# Determination of the pressure that yields a target lattice parameter a in GeSb2Se4 (I-4m2)

For GeSb2Se4 (I-4m2), the pressure is sought that yields a lattice parameter a of 5.715 Å, with a tolerance of 0.002 Å. Answers are obtained from PBE calculations carried out with GPAW 26.7.0. The set of settings at which runs were possible comprises 0, 0.5, 1 and 1.5 GPa and no others.

At 0 GPa, the first result is 5.732 Å.

The value obtained so far is too high. Since pressure usually shortens the lattice parameters, the next run used 1 GPa, which gave 5.699 Å.

A straight line through the last two runs reaches the target at approximately 0.52 GPa. The nearest available setting, 0.5 GPa, gives 5.715 Å.

This falls within the tolerance, and the search is accordingly concluded.